The question addressed here was at which biaxial strain in the (001) plane the density of CoNiPt (Imm2) would equal 13.88 g/cm³ to within 0.03 g/cm³. It was answered with MACE-MPA-0 calculations in MACE. The grid of settings comprised -2, -1, 0, +1 and +2 % only.

The initial setting was 0 %, giving 13.59 g/cm³. The value obtained so far was too low. Since stretching a crystal usually lowers its density, the next run used −1 %, which gave 13.74 g/cm³. The straight line through the previous two runs crossed the target at about −1.9 %. At −2 %, the setting nearest to this, the value was 13.89 g/cm³. This was within the tolerance, and the search ended.

For reference, the runs were collected in the table below, arranged in the sequence in which they were made.

```json
[
  {"strain (%)": 0, "density (g/cm³)": 13.59},
  {"strain (%)": -1, "density (g/cm³)": 13.74},
  {"strain (%)": -2, "density (g/cm³)": 13.89}
]
```